Search over biaxial strain in the (100) plane for TaAlO4 (Cmmm). Goal: volume per atom = 10.73 Å³ within 0.03 Å³. Runs: PBEsol, SIESTA. Runs are available only at -1, 0, +1 and +2 %.

First run at 0 % gives 10.34 Å³.

Value so far is too low. Since stretching a crystal usually gives it more volume, the next setting is +1 %, which gives 10.53 Å³.

Estimate by straight line: +2.1 %. Next run at +2 %: 10.72 Å³.

The result is close enough to 10.73 Å³. Search ends.

For reference, the runs in the order performed:

```
strain (%)  volume per atom (Å³)
0                          10.34
1                          10.53
2                          10.72
```